Crystals that contain selenium: looking for a chosen volume per atom

The aim is a crystal with a volume per atom of 22.20 Å³, within 0.30 Å³, chosen from 11 crystals that contain selenium. Candidates are calculated one by one with PW91 in VASP 6.6.1. The table below lists the mean atomic mass of each candidate, which is already known.

```
candidate     structure  mean atomic mass (u)
YHSe              P-6m2                 56.30
ZrHfSe4           P-4m2                 97.60
KIn2AgSe4           I-4                 86.56
Zn4PtTe4Se         P4mm                104.60
Zn3TeSeS           P3m1                 72.46
GaCuSeS      I2_12_12_1                 61.08
Cd2SnPb2Se5         R3m                115.28
HfSe2          P4_2/nmc                112.14
Mg2Zn4Se5S         P3m1                 61.42
MgZnSe2            R-3m                 61.91
LiGaSeS      I2_12_12_1                 46.92
```

For crystals that contain selenium, I know from earlier results that the volume per atom mostly rises with the mean atomic mass. Where I need a larger volume per atom, I pick a candidate whose mean atomic mass is higher.

1. Starting with Zn4PtTe4Se, I get 24.47 Å³.
2. Too high, then. I move to KIn2AgSe4, whose mean atomic mass is lower at 86.56 u, and get 32.13 Å³.
3. The result for KIn2AgSe4 moved away from the target, against the rule of thumb, so the mean atomic mass is not all that matters. I carry on with the search. Since the value lies above the target, I choose a crystal with a lower mean atomic mass. This is LiGaSeS (46.92 u), which gives 22.15 Å³.

This is close enough to the target of 22.20 Å³, so I stop here with this crystal after three runs.